Among 13 films that contain gallium, find one with a minimum direct gap of 1.13 eV to within 0.06 eV. Each candidate needs its own LDA calculation in SIESTA.

Each candidate's mean nearest-neighbour distance is already known from earlier work. Here they are.

```
candidate,crystal structure,film,mean nearest-neighbour distance (Å)
GaInBiSb(11-20),R3m,4.5 Å,2.6859
Ga3As2P(11-20),P3m1,3.9 Å,2.3451
GaSb(110),zinc blende,17.1 Å,2.6278
Al2Ga2In2As3P3(100),–,"8 Å, P at the surface",2.4128
GaInTe5(100),I-4,11.9 Å,2.6957
GaCuSe2(110),I-42d,4.0 Å,2.3504
Ga3AsP2(010),Imm2,17.5 Å,2.3561
Ga2O3(100),C2/m,11.9 Å,1.8570
GaInSb2(11-20),P3m1,4.4 Å,2.6394
Sc2Ga3N5(110),–,"8 Å, Sc at the surface",2.0596
AlGa2As3(11-20),–,"8 Å, As at the surface",2.4339
GaAs(110),zinc blende,10.0 Å,2.4345
Al2Ga4Sb3As3(11-20),–,"8 Å, Sb at the surface",2.4666
```

Earlier results for films that contain gallium show a pattern. Those with a larger mean nearest-neighbour distance mostly have a smaller minimum direct gap. This guides our choice.

Start with Al2Ga4Sb3As3(11-20). The calculated minimum direct gap is 1.05 eV. This is below the target. Next comes AlGa2As3(11-20), whose mean nearest-neighbour distance is smaller: 2.4339 Å. It gives 1.43 eV. Too high. The next candidate should have a larger mean nearest-neighbour distance. We take GaAs(110) (2.4345 Å), which gives 1.10 eV. This is the crystal we were looking for.